Finding the share of Hf replaced by Zr that gives Hf3AlN (Cmcm) a chosen formation energy

The target is a formation energy of -0.951 eV/atom for Hf3AlN (Cmcm), within 0.003 eV/atom, and the variable to adjust is the share of Hf replaced by Zr. Each run was a calculation with MS-PBEl in VASP 6.6.1. Only a fixed set of settings was available for the calculations, namely 0, 33.3, 66.7, 83.3 and 100 %, so the answer has to be one of these.

The search began with a run at 66.7 %, giving -0.969 eV/atom. The value is below the target, but with only one result the direction is unclear, so I tried 83.3 % next, which gives -0.980 eV/atom. A straight line through the last two runs reaches the target at about 40 %. The nearest available setting is 33.3 %, which gives -0.952 eV/atom. Since this is within the tolerance, the search stopped at this point, having taken three runs.